The search covers 12 crystals of three elements and looks for a Debye temperature of 223 K within 6 K. Each candidate is calculated in turn with EAM in LAMMPS 22 Jul 2025.

The table lists the mean nearest-neighbour distance for each candidate, taken from earlier calculations.

```
candidate  structure  mean nearest-neighbour distance (Å)
NiCu2Ag         P2/m                                 2.65
CoCu2Ag         Cmmm                                 2.65
NiPdPt2         Pmmm                                 2.63
FeCo3Pt4       P-4m2                                 2.57
Co2NiCu2        Immm                                 2.50
AgAuPt2         Pmm2                                 2.75
Co6NiPd         Pmm2                                 2.50
AlCoCu2          R3m                                 2.56
TiTaMo2         Pmmm                                 2.78
Fe2CoNi           Cm                                 2.51
Fe3Ni2Pd        C2/m                                 2.51
Fe2PdPt         Cmmm                                 2.62
```

Within crystals of three elements, candidates with a larger mean nearest-neighbour distance have mostly shown a lower Debye temperature in earlier results, which directs the selection.

Starting with Co6NiPd, the result is 376 K.

Next, with a larger mean nearest-neighbour distance: AgAuPt2 (2.75 Å), giving 218 K.

This is the crystal being looked for. The search ends after two runs.